This search asks which pressure gives CrMoB8 (C2/m) a mean nearest-neighbour distance of 1.826 Å, to within 0.001 Å. Each step is a PBE calculation in VASP. Only the settings 0, 3, 6 and 9 GPa are available for calculation.

A first calculation at 6 GPa yields 1.821 Å.

So far the result is too low, and physics points the way: pressure usually brings the atoms closer together. The search therefore tries 3 GPa and obtains 1.826 Å. This result lies close enough to the target of 1.826 Å, and the search ends after two runs.